The question here is which thickness of a film with (10-11) faces brings the work function of HfB2 (P6/mmm) to 4.207 eV within 0.008 eV, and we address it with PBEsol in the unnamed plane-wave code. Only the settings 6.4, 10.6, 14.9 and 19.2 Å were available for the calculations, and any answer must be drawn from them.

Starting at 19.2 Å, the calculation returns 4.363 eV. With the first run at a limit of the range and its value too high, the search could move in one direction only. It turned next to 14.9 Å, and the result was 4.361 eV. The last step went the right way but not far enough, so the next run is at 10.6 Å, further on. It gives 4.349 eV. The previous step moved toward the target without reaching it, so we continue to 6.4 Å, which yields 4.204 eV. The value is therefore acceptable, and the search concludes after four runs in total.